Which of 12 crystals that contain oxygen has a degree of spin polarisation near the Fermi level of 71.9 %, within 3.0 %? To find out, the degree of spin polarisation near the Fermi level was calculated for one candidate after another with r2SCAN in the unnamed plane-wave code. The geometries come from an earlier relaxation with PBEsol. The following table lists the known mean atomic mass of each candidate.

| candidate | mean atomic mass (u) |
|---|---|
| TiTaO4 (Cmmm) | 48.80 |
| Fe3TeO6 (R3) | 39.11 |
| Al2RuBiO6 (R3) | 46.00 |
| Sr2TiCrO6 (P4/mmm) | 37.11 |
| La2GaFeO6 (P4/mmm) | 49.94 |
| GaInCuO4 (R3m) | 44.58 |
| VCrO3 (R3c) | 30.19 |
| In2Co3O2 (R-3m) | 62.63 |
| NbVO4 (Cmmm) | 34.64 |
| Ba2Mn3As2O2 (I4/mmm) | 69.04 |
| Ba2VCoO6 (Pmm2) | 48.05 |
| SrRuO3 (I4/mcm) | 47.34 |

The choice of candidates was guided by earlier results for crystals that contain oxygen, in which a higher mean atomic mass is mostly accompanied by a lower degree of spin polarisation near the Fermi level.

1. The search started with SrRuO3, giving a degree of spin polarisation near the Fermi level of 94.4 %.
2. As this is too high, a crystal with a higher mean atomic mass was needed, and TiTaO4, at 48.80 u, gives 72.9 %.

The result is within the tolerance of the target, which means this is the crystal being looked for. The search took two runs.